We search 12 crystals of space group R3m for an elastic constant C12 of 33.0 GPa, within 4.0 GPa. Each candidate is calculated in turn with MACE-MPA-0 in MACE. For each candidate, the volume per atom from earlier calculations is shown in the table.

| candidate | volume per atom (Å³) |
|---|---|
| HfTiWC2 | 12.4 |
| In5Au2Sb7 | 34.2 |
| Al4AsP3 | 21.3 |
| PtPbTeS | 24.3 |
| LiFe6SiGe3 | 12.7 |
| ZrNbSiC | 15.3 |
| AlFe3N4 | 10.1 |
| Mg4CdTeS4 | 26.0 |
| MgZn2Cd2Te5 | 33.5 |
| ScTaPd2Sn2 | 20.8 |
| Hf2NbCr2N5 | 10.4 |
| HgGeSb2 | 33.4 |

For crystals of space group R3m, a larger volume per atom mostly goes with a lower elastic constant C12. The choice of candidate follows this.

A first calculation on HfTiWC2 gives 130.2 GPa. Too high. Next is HgGeSb2, whose volume per atom is larger at 33.4 Å³. The result is 38.6 GPa. This is too high. A crystal with a larger volume per atom is next: In5Au2Sb7, with 34.2 Å³. It gives 35.0 GPa. This meets the target of 33.0 GPa. The search ends here.